Which of 13 crystals of space group P3m1 has a band gap of 0.51 eV, within 0.03 eV? The band gap is calculated with optB88-vdW in VASP, one candidate at a time. Before these calculations, the structures were relaxed with PBEsol. The table below gives the known mean atomic mass of each candidate.

```
candidate,mean atomic mass (u)
SiC,20.0
Al2SbP,51.7
Hg6Te5Se,160.0
Zn6Te5Se,92.4
Cd6Te5Se,116.0
Cd3SeS2,80.1
Ba2NiPtO6,62.4
Si2GeC,35.2
GaInSb2,107.0
Co2PtRh,104.0
Cd2SeS,84.0
Cu2PtRh,106.3
PtRhMo2,122.5
```

Since earlier results for crystals of space group P3m1 show that those with a higher mean atomic mass mostly have a smaller band gap, the mean atomic mass of each candidate offered a guide to where its band gap would lie.

The first candidate is Ba2NiPtO6, and its band gap comes out as 0.80 eV.

This is above the target, and Cd3SeS2 is chosen next for its higher mean atomic mass of 80.1 u. It yields 0.70 eV.

The last two results, joined by a straight line, point to a mean atomic mass of about 113.7 u. Running Cd6Te5Se (116.0 u), the nearest remaining, gives 0.35 eV.

A straight line through the last two results puts the target at a mean atomic mass of about 99.6 u. Of the candidates left, Co2PtRh comes nearest (104.0 u), and it gives 0.00 eV.

For Co2PtRh, the value moved away from the target. The mean atomic mass is evidently not the only factor, and the search continues. With the value too low, a candidate with a lower mean atomic mass follows. Cd2SeS, whose mean atomic mass is 84.0 u, gives 0.52 eV.

The search ends here, as this crystal is the one that was looked for.